Finding the biaxial strain in the (010) plane that gives TaAlO4 (Pbcn) the wanted strain normal to the plane

The question here is at which biaxial strain in the (010) plane the strain normal to the plane of TaAlO4 (Pbcn) reaches −0.75 %, within 0.08 %. I answer it with calculations using PET-MAD-S 1.6 in UPET. The setup allows runs at -1, -0.5, +0.5 and +1 %, with no settings in between or beyond these.

Starting at −0.5 %, the calculation gives 0.41 %. So far the result is too high. It is known that a crystal that is stretched in a plane usually gets thinner across it. That points to +1 % as the next setting, and it gives −0.76 %. The target of −0.75 % is now met within the tolerance, so the search ends after two runs.